### Screening crystals of two elements for a target density

Here the question is which crystal among 16 crystals of two elements reaches a density of 12.50 g/cm³, within 0.40 g/cm³. We calculate the density candidate by candidate with PBE in CP2K. The mean atomic mass of every candidate is known in advance and is given in the following table.

| candidate | mean atomic mass (u) |
|---|---|
| PtBi2 (P31m) | 204.3 |
| NiSi (P2_13) | 43.4 |
| La2Sn (P6_3/mmc) | 132.2 |
| ZrO2 (P2_1/c) | 41.1 |
| Si2Sn (Imm2) | 58.3 |
| WO2 (P4_2/mnm) | 71.9 |
| HfN (rock salt) | 96.2 |
| ZrN (rock salt) | 52.6 |
| Ge2O3 (P2_1/c) | 38.7 |
| GeSn (Fmmm) | 95.7 |
| WSi2 (P6_422) | 80.0 |
| La2Pb (P6_3/mmc) | 161.7 |
| ZrAs (rock salt) | 83.1 |
| HfO2 (rutile) | 70.2 |
| WC (WC type) | 97.9 |
| ZnS (zinc blende) | 48.7 |

Among crystals of two elements, earlier results show that the density is mostly higher when the mean atomic mass is higher, which gives us a sensible order in which to test the candidates. As a first candidate we take GeSn, which gives 6.43 g/cm³. That falls short of the target, so we move to La2Pb, which has a higher mean atomic mass of 161.7 u. The calculation gives 7.89 g/cm³. Since we are below the target, the next candidate should have a higher mean atomic mass. We choose PtBi2, whose mean atomic mass is 204.3 u, and get 12.30 g/cm³. With this result the search is over, because this crystal is the one being sought.